The aim here is to find the biaxial strain in the (0001) plane at which the in-plane stress of TiWN (P31m) reaches -9.2 GPa within 1.0 GPa, using PBE calculations in VASP. Runs are available at -2.4, -1.2, +1.2 and +2.4 % and at no other settings, which means the setting in question can only be one of these.

The search begins at +2.4 %, where the result is 10.9 GPa. It is known that more stretching needs more tensile stress. With the current value too high, this pointed the search toward -1.2 %, and the run there gave -5.8 GPa. A linear estimate from the last two results places the target near -1.9 %. The closest setting available is -2.4 %, where the value is -12.0 GPa. Although -9.2 GPa falls between the results of the adjacent settings -2.4 % and -1.2 %, neither lies within the tolerance, so the search ends without a match. The best available setting is -2.4 %, giving -12.0 GPa, and interpolating linearly between the two results gives about -1.9 %.